NaLaTi2O6 (Fm-3m): pressure required for a given lattice parameter a

We seek the pressure that brings the lattice parameter a of NaLaTi2O6 (Fm-3m) to 7.7103 Å, within 0.0040 Å, using r2SCAN calculations in VASP. The admissible settings are 0, 1.5, 3 and 6 GPa, and no others.

Starting at 0 GPa: 7.7497 Å.

The value so far is too high. Since pressure usually shortens the lattice parameters, the next setting is 1.5 GPa, on the side this indicates. It gives 7.7305 Å.

The last two runs, joined by a straight line, put the target near 3.1 GPa. Run at 3 GPa, the closest available: 7.7118 Å.

This is within the tolerance, and the search ends.

Table of runs, in the order performed:

| pressure (GPa) | a (Å) |
|---|---|
| 0 | 7.7497 |
| 1.5 | 7.7305 |
| 3 | 7.7118 |